# Finding the pressure that gives NbSi3Ge2C2 (P3m1) the wanted mean nearest-neighbour distance

This search looks for the pressure that gives NbSi3Ge2C2 (P3m1) a mean nearest-neighbour distance of 2.127 Å, within 0.002 Å. All runs use PBEsol in GPAW. The available settings are 0, 2, 4 and 6 GPa, and no others can be run.

We start at 0 GPa and get 2.137 Å. Running 4 GPa next gives 2.116 Å. The choice of side comes from the fact that pressure usually brings the atoms closer together, and the value before it was too high. A linear estimate based on the last two runs lands at about 1.9 GPa. The run at the nearest setting, 2 GPa, gives 2.126 Å. This is close enough to the target of 2.127 Å, which ends the search after three runs.